Which of the crystals that contain indium reaches the wanted mean nearest-neighbour distance

Among 9 crystals that contain indium, the one with a mean nearest-neighbour distance of 2.1048 Å, within 0.0300 Å, was sought by calculating one candidate after another with PBEsol in the unnamed code. Each candidate's mean atomic mass, available before the search, appears in the table below.

\begin{tabular}{lr}
\hline
candidate & mean atomic mass (u) \\
\hline
Ga5InN6 (Cm) & 45.6 \\
Al2InB3SbAs5 (Cm) & 58.1 \\
InAu2Pd3Sn2 (Pmm2) & 133.2 \\
InPdSn (Amm2) & 113.3 \\
Al2Ga4In6As9N3 (P3m1) & 72.4 \\
YIn3O6 (R3) & 52.9 \\
InAgTeO (P3m1) & 91.6 \\
InSb (I-4m2) & 118.3 \\
AlIn2PN2 (Pm) & 52.6 \\
\hline
\end{tabular}

Earlier results for crystals that contain indium show that those with a higher mean atomic mass mostly have a larger mean nearest-neighbour distance, and this guided the choice of candidates.

The first candidate is InAu2Pd3Sn2, whose mean nearest-neighbour distance comes out as 2.8039 Å. Since the result lies above the target, the next candidate has a lower mean atomic mass. It is Al2Ga4In6As9N3, at 72.4 u, and it gives 2.3542 Å. Being too high, the result leads to AlIn2PN2, a candidate with a lower mean atomic mass of 52.6 u. Its calculation gives 2.1094 Å. The value is close enough to 2.1048 Å to identify this crystal as the one sought, after three runs.